GaBP2 (P3m1): biaxial strain in the (0001) plane needed for a given minimum direct gap

Target: minimum direct gap of 1.990 eV for GaBP2 (P3m1), within 0.020 eV. Setting to vary: biaxial strain in the (0001) plane. Calculations with HSE06@PBE in GPAW 26.7.0. Note on geometry. Relaxed earlier with PBEsol, a different method. We can compute at -1.6, -0.8, 0, +0.8 and +1.6 % and at no other settings.

First run at 0 %: 1.851 eV. Too low. Probe at -0.8 % to find the direction. It gives 1.937 eV.

By a straight line through the last two points, the target lies at about -1.29 %. The run at -1.6 %, the closest setting available, gives 2.001 eV. Close enough to 1.990 eV. Search done after three runs.